Adjusting the strain along [110] under uniaxial stress to obtain a chosen volume per atom for Ge (diamond)

To find the strain along [110] under uniaxial stress at which Ge (diamond) has a volume per atom of 22.299 Å³, within 0.020 Å³, a series of Tersoff calculations was run in LAMMPS. Runs can be performed at -3.6, -2.4, -1.2 and 0 %, and at no settings in between.

A first calculation at 0 % returns 22.626 Å³. At this point the result is too high. It is known that stretching a crystal usually gives it more volume. This points the search toward −1.2 %, where the value is 22.459 Å³. A straight line through the last two runs reaches the target at about −2.3 %. The nearest available setting is −2.4 %, which gives 22.299 Å³. The value is close enough to the target, and the search ends after three runs.